For Zr2Al3C4 (P6_3/mmc), the shear strain between [0001] and [11-20] was sought at which the calculated mean nearest-neighbour distance equals 2.1011 Å within 0.0009 Å. All runs used PBEsol in VASP. At 0, +1.5, +3 and +4.5 %, and at no other setting, runs could be performed.

A value of 2.1038 Å is obtained in the first run, at 0 %.

Here the opening run sat at a limit of the range and came out too high. The search therefore turns to the remaining side, where +1.5 % gives 2.0994 Å. Between the adjacent settings 0 % and +1.5 % the results enclose 2.1011 Å without either lying within the tolerance. A linear estimate between them gives about +0.9 %. The closest of the computed results is 2.0994 Å, obtained for +1.5 %.